# Finding the strain along [0001] under uniaxial stress at which TaAgO3 (R-3c) reaches a target minimum direct gap

At which strain along [0001] under uniaxial stress does the minimum direct gap of TaAgO3 (R-3c) reach 3.228 eV, within 0.005 eV? This section answers the question with HSE06 calculations in VASP 6.6.1. The structures were taken from an earlier relaxation with PBEsol. Calculations are available only at -1.5, -0.75, 0, +0.75 and +1.5 %.

The search starts at 0 %, where the result is 3.292 eV. The result lies above the target. To find out which way to move, a second run is made at +1.5 %, giving 3.225 eV. This lies within the tolerance, and the search ends after two runs. By interpolation between the runs, the setting for exactly 3.228 eV is about +1.433 %.